# Finding the strain along [110] under uniaxial stress at which MgO (rock salt) reaches a target maximum zone-centre phonon frequency without LO shift

Calculations with PBEsol in Quantum ESPRESSO 7.5 determine at which strain along [110] under uniaxial stress the maximum zone-centre phonon frequency without LO shift of MgO (rock salt) reaches 402.20 cm⁻¹ within 2.00 cm⁻¹. Runs exist for -2.25, -1.5, -0.75 and 0 % and for no other setting.

A first run at 0 % gives 391.43 cm⁻¹. The first run, at the limit of the available settings, gave too low a value. Only the settings on one side are left, and -1.5 % is tried next: 414.62 cm⁻¹. A straight line through the last two runs reaches the target at about -0.70 %. The nearest available setting, -0.75 %, gives 402.52 cm⁻¹. This lies within tolerance, so the search stops after three runs.

The following table collects all runs from the preceding description, in the order in which they were made.

| strain (%) | max. phonon at Γ, no LO shift (cm⁻¹) |
|---|---|
| 0 | 391.43 |
| -1.5 | 414.62 |
| -0.75 | 402.52 |